Among 12 crystals that contain gallium, one with a volume per atom of 30.43 Å³, within 0.70 Å³, is wanted. The calculations are done with PBE in VASP, candidate by candidate. The following table shows the known mean atomic mass of each candidate.

```
candidate     structure  mean atomic mass (u)
Al5GaSb6           Pmm2                 77.93
AlGaO3               Cc                 28.94
GaIn4Bi3As2       I-4m2                130.58
Ga2In3Co10Si         Pm                 68.83
AlGa3In2N6           Cm                 45.82
AlGa2InSbAs3       P3m1                 78.47
GaCo2As            P2_1                 65.63
AlGaSe3            C2/m                 66.72
Sc2Ga8Cu         P4/mmm                 64.66
Ga7Sb6As            R3m                 92.40
ScAlGaN3           Cmmm                 30.61
Al2GaBBi4          P3m1                121.30
```

We can narrow the search with a trend seen in earlier results for crystals that contain gallium: those with a higher mean atomic mass mostly also have a larger volume per atom.

For GaIn4Bi3As2, the first candidate, the calculated volume per atom is 34.35 Å³.

Too high. The next choice is Al2GaBBi4, with a lower mean atomic mass of 121.30 u, and it yields 30.21 Å³.

This crystal is the one we were looking for, so the search ends after two runs.